## Dependence of the mean nearest-neighbour distance of NaTaO3 (Pnma) on pressure

At which pressure does the mean nearest-neighbour distance of NaTaO3 (Pnma) come to 2.048 Å, within 0.002 Å? The question is addressed by calculations with PBEsol, carried out in VASP. Because the runs were restricted to 0, 2, 4, 6 and 8 GPa, intermediate settings are not considered here.

For the first run, at 2 GPa, the value obtained is 2.056 Å. Given that pressure usually brings the atoms closer together, and that the present value is too high, the setting 6 GPa follows. Its result is 2.038 Å. From a straight line through the latest two points, the target is expected at about 3.8 GPa. The next run therefore uses 4 GPa, the closest available setting, and yields 2.047 Å. This meets the target: at 4 GPa the value is 2.047 Å, close enough to 2.048 Å, after three runs in total.